Which of 14 zinc vacancies has a defect formation energy of 2.1 eV, to within 0.1 eV? To find out, the defect formation energy is calculated for one candidate at a time with PET-OMat-S in UPET 0.3.1.

Previous calculations supply the outward shift of the neighbours of all the candidates, gathered in the table below.

| candidate | crystal structure | defect | mean outward shift of neighbours (Å) |
|---|---|---|---|
| MgZn4O5 | Imm2 | Zn vacancy (site 1 of 2), cell of 29 atoms | 0.230 |
| Mg2Zn3SeS4 | R3m | Zn vacancy (site 3 of 3), cell of 39 atoms | 0.048 |
| ZnSiN2 | P3m1 | Zn vacancy, cell of 35 atoms | 0.057 |
| ZnCd3Se2S2 | Cm | Zn vacancy, cell of 31 atoms | -0.126 |
| ZnCdSeS | Pmc2_1 | Zn vacancy, cell of 31 atoms | -0.077 |
| Zn2Cd2TeSe2S | P3m1 | Zn vacancy (next to 3 S and 1 Se), cell of 31 atoms | 0.040 |
| ZnAl2Se4 | I-4 | Zn vacancy, cell of 34 atoms | -0.117 |
| Zn2BeS3 | P3m1 | Zn vacancy (site 1 of 2), cell of 23 atoms | -0.073 |
| ZnSnN2 | R3m | Zn vacancy, cell of 27 atoms | 0.256 |
| ZnS | P6_3mc | Zn vacancy (site 2 of 2), +1.6% biaxial strain in the (0001) plane, cell of 31 atoms | 0.009 |
| Zn2Cd3TeS4 | I-4m2 | Zn vacancy, cell of 29 atoms | 0.065 |
| ZnSiO3 | R32 | Zn vacancy, cell of 39 atoms | 0.067 |
| ZnSnAs2 | P3m1 | Zn vacancy, cell of 35 atoms | -0.187 |
| Ca2ZnN2 | I4/mmm | Zn vacancy, cell of 24 atoms | 0.208 |

For zinc vacancies, past results indicate that the outward shift of the neighbours and the defect formation energy tend to rise together. A larger outward shift of the neighbours therefore points to a higher defect formation energy, which informs the next choice. Beginning with the Zn vacancy in Mg2Zn3SeS4, we obtain a defect formation energy of 3.7 eV. The last result is too high. Going to a smaller outward shift of the neighbours means the Zn vacancy in ZnSnAs2, with -0.187 Å, and its result is 2.1 eV. That settles it: this is the crystal that meets the target of 2.1 eV.